Question: which of 12 crystals of space group Pmm2 that contain silicon has a density of 6.3 g/cm³, within 0.2 g/cm³? The density is calculated one candidate at a time with PET-MAD-S 1.6 in UPET.

Candidates with their known mean atomic mass:

| candidate | mean atomic mass (u) |
|---|---|
| Si5Ge8Sn3 | 67 |
| Si3Ge2PbC2 | 58 |
| ZrTi2TaSi4 | 60 |
| SiGe | 50 |
| Si5Ge8Pb3 | 84 |
| NbWSiC | 79 |
| Hf2WMoSi4 | 94 |
| ZrTi2VSi4 | 44 |
| Ti3WSi4 | 55 |
| HfNiSi2 | 73 |
| Ti2V2Si3Ge | 44 |
| ZrTi2NbSi4 | 49 |

Earlier results for crystals of space group Pmm2 that contain silicon show that those with a higher mean atomic mass mostly have a higher density. This guides the choice of the next candidate.

1. First candidate: HfNiSi2, density 8.2 g/cm³.
2. The result is too high. Moving to a lower mean atomic mass, Si3Ge2PbC2 at 58 u gives 5.3 g/cm³.
3. A linear estimate puts the target at a mean atomic mass of about 63 u. ZrTi2TaSi4 comes nearest with 60 u and yields 6.3 g/cm³.

That is within the tolerance around the target of 6.3 g/cm³, so this crystal is the answer. The search took three runs.